The aim is a mean nearest-neighbour distance of 2.4312 Å for Pt7IrSi8 (Pm), within 0.0010 Å, by changing the biaxial strain in the (100) plane. Each setting was calculated with MACE-MPA-0, using MACE. Since the calculations can only be done at -3, -1.5, 0, +1.5 and +3 %, the question really comes down to which of these settings gets closest.

Starting at −1.5 %, the value is 2.4205 Å. The current result is too low, and stretching a crystal usually moves its atoms apart. Putting those two together, the next setting to try was +1.5 %. It gave 2.4314 Å. That is close enough to 2.4312 Å, so no further runs were needed. By interpolation between the runs, the setting for exactly 2.4312 Å is about +1.44 %.